Finding the biaxial strain in the (0001) plane that gives MgHgSe2 (R3m) a chosen minimum direct gap

At which biaxial strain in the (0001) plane does the minimum direct gap of MgHgSe2 (R3m) reach 0.806 eV, within 0.009 eV? Calculations with GLLB-SC in GPAW 26.7.0 answer this. All structures used here had first been relaxed with PBE. Calculations can be run only at the settings -1.6, -0.8, 0, +0.8 and +1.6 %, so the answer has to be taken from among these values.

The search starts at 0 %, with a result of 0.905 eV. The value is too high, but one run alone does not show the direction. A run at -1.6 % follows and gives 0.976 eV. Following a straight line through the last two runs, the target lies near +2.23 %. The next run uses +1.6 %, the nearest setting, and gives 0.803 eV. Since this falls within the tolerance, the search is complete after three runs.